Here is a search problem. For C (Ia-3), at which biaxial strain in the (110) plane does the density come to 3.64 g/cm³ within 0.02 g/cm³? The runs use r2SCAN in VASP. Only the settings -2.4, -1.2, 0, +1.2 and +2.4 % are open to us, so we work with these.

At +1.2 %, the first calculation gives 3.49 g/cm³. With the result too low, we use a piece of physics: stretching a crystal usually lowers its density. That puts the next setting at 0 %, and the calculation gives 3.57 g/cm³. Using a linear estimate through the last two points gives about −1.1 %. The nearest setting is −1.2 %, and there the value is 3.65 g/cm³. The result falls within the tolerance, so the search is finished after three runs.